Which strain along [1-100] under uniaxial stress brings the density of HfS2 (CdI2 type) to 5.98 g/cm³, within 0.01 g/cm³? The answer is sought with r2SCAN+D3(BJ) in VASP. Calculations are available only at the following settings: 0, +1, +2 and +3 %.

The search begins at 0 %, with a result of 6.05 g/cm³. So far the result is too high. It is known that stretching a crystal usually lowers its density. The search therefore continues with +2 % and obtains 5.98 g/cm³. The result is close enough to the target of 5.98 g/cm³, and the search stops here.